Which of the crystals of space group Pm-3m has the wanted bulk modulus

Using PBE in VASP, we calculate the bulk modulus of 15 crystals of space group Pm-3m one by one until one reaches 148 GPa, within 8 GPa.

Previous calculations provide the mean nearest-neighbour distance of each candidate. They are listed in the table below.

| candidate | mean nearest-neighbour distance (Å) |
|---|---|
| MgZn3O4 | 2.159 |
| Sc3PbB | 2.537 |
| Eu3GaO | 2.681 |
| Hf3NbN4 | 2.254 |
| Ba3SiO | 2.935 |
| SrB6 | 1.903 |
| Na3LiBr4 | 2.964 |
| ZnCd3N | 2.510 |
| Ti3GaN4 | 2.137 |
| Ti3AuC | 2.264 |
| Lu4Se3S | 2.786 |
| Te | 3.201 |
| Sc4SeN3 | 2.402 |
| PdCu3N | 2.106 |
| SnPb3SeS3 | 3.016 |

To choose among the candidates, we use what earlier results for crystals of space group Pm-3m show: a larger mean nearest-neighbour distance mostly comes with a lower bulk modulus.

First calculated is Sc3PbB, and the result is 79 GPa. The value is too low. A smaller mean nearest-neighbour distance should help, so MgZn3O4 (2.159 Å) is next. Its result is 163 GPa. Joining the last two results by a straight line, the target falls at a mean nearest-neighbour distance of roughly 2.226 Å. Among those left, Hf3NbN4 with 2.254 Å is nearest, and its result is 279 GPa. This is a step in the wrong direction. For Hf3NbN4 the mean nearest-neighbour distance did not predict the result well, which shows that other factors matter too. The search goes on. Since the result lies above the target, we turn to a crystal with a larger mean nearest-neighbour distance. This is ZnCd3N, at 2.510 Å, and it gives 60 GPa. A linear estimate from the last two results places the target near a mean nearest-neighbour distance of 2.407 Å. The closest remaining candidate is Sc4SeN3, at 2.402 Å. It gives 149 GPa. That is within the tolerance of the target, and this crystal is the one we wanted.